Band gap of Al3SbP2 (I-4m2) as a function of biaxial strain in the (001) plane

The band gap of Al3SbP2 (I-4m2) depends on the biaxial strain in the (001) plane. The setting at which it reaches 1.506 eV, within 0.008 eV, is located here by calculations with HSE06@PBE in GPAW. The crystal structures had previously been relaxed with PBEsol, and these calculations were made on the relaxed structures. Calculations can be performed only at the following settings: -0.8, 0, +0.8 and +1.6 %.

At +0.8 %, the starting point, the result is 1.650 eV. The value exceeds the target. One run alone does not indicate the direction of change, so a further run follows at 0 %, giving 1.631 eV. Proceeding further in the same direction, the next run is made at -0.8 %. It gives 1.511 eV. The result is thus close enough to the target, and the search is complete after three runs.